Search among crystals that contain magnesium by shear modulus

A shear modulus of 90 GPa, within 3 GPa, is the target for a search among 17 crystals that contain magnesium. Each candidate is calculated in turn with MACE-MPA-0 in MACE 0.3.16.

Earlier calculations give the volume per atom of every candidate, as listed in the following table.

\begin{tabular}{lrr}
\hline
candidate & structure & volume per atom (Å³) \\
\hline
KMgHBr2 & Pmmm & 23.91 \\
MgZn3Cd2O6 & P1 & 13.78 \\
MgCu2Si & P6\_3/mmc & 14.36 \\
Mg7Se6S & Imm2 & 26.57 \\
Mg4Bi2O & I4/mmm & 20.30 \\
Mg2Cd6Se5S3 & Cm & 27.99 \\
Mg2Al3GaO8 & C2/m & 9.83 \\
MgCdGe2As4 & P222\_1 & 25.98 \\
Mg3CuO4 & Pm-3m & 9.59 \\
Mg3ZnO4 & R-3m & 9.77 \\
MgCd & P4/mmm & 21.69 \\
La2MgSiO6 & R-3 & 11.31 \\
SrLi8MgB4O12 & P2/m & 10.25 \\
Mg3CdO4 & Pm-3m & 10.95 \\
MgHfO3 & C2/m & 12.83 \\
MgZn2CdO4 & C2 & 14.03 \\
MgZn6CdO8 & Imm2 & 13.53 \\
\hline
\end{tabular}

Among crystals that contain magnesium, a larger volume per atom has mostly gone with a lower shear modulus in earlier results. The choice of candidate is guided by this.

1. The search starts with Mg7Se6S, which gives 19 GPa.
2. With the result too low, MgHfO3 is calculated next, as its volume per atom of 12.83 Å³ is smaller. The value obtained is 52 GPa.
3. A smaller volume per atom is sought because the last value is too low. The candidate Mg3CuO4 (9.59 Å³) is taken and gives 98 GPa.
4. From a straight line through the two most recent points, a volume per atom of about 10.15 Å³ is expected to meet the target. Among those left, SrLi8MgB4O12 (10.25 Å³) is nearest, and its result is 35 GPa.
5. As the last value lies below the target, Mg3ZnO4, with a smaller volume per atom of 9.77 Å³, follows. It yields 91 GPa.

This is the crystal that was looked for. The search is concluded after five runs.